From 14 crystals of three elements, a crystal with a minimum direct gap of 0.843 eV, within 0.080 eV, was sought. Each candidate was calculated individually with PW91 in FLEUR. The geometries used here were taken from earlier relaxations with PBEsol. For all candidates, the mean atomic mass had been determined previously. The values are listed below.

| candidate | structure | mean atomic mass (u) |
|---|---|---|
| YAlN2 | P4/mmm | 36 |
| ZrSiC2 | P6_3mc | 36 |
| CsPbI3 | cubic perovskite | 144 |
| BaTiO3 | Amm2 | 47 |
| AgNbO3 | cubic perovskite | 50 |
| YAlO3 | R-3c | 33 |
| Pb2TeSe | R-3m | 155 |
| InCuO2 | P6_3/mmc | 53 |
| NaZnAs | P4/nmm | 54 |
| HfSi4C5 | I-4 | 35 |
| ZrHfS4 | P-4m2 | 66 |
| LiScS2 | R-3m | 29 |
| ScIn3N4 | P3m1 | 56 |
| NbAlO4 | P-4m2 | 31 |

Among crystals of three elements, earlier results showed that the minimum direct gap was mostly smaller where the mean atomic mass was higher, and candidates were chosen accordingly. A first calculation for NbAlO4 yielded a minimum direct gap of 2.286 eV. The value was above the target. A crystal with a higher mean atomic mass, ZrHfS4 at 66 u, was calculated next and yielded 0.869 eV. This matched the target of 0.843 eV within the tolerance, so this crystal was the one being looked for.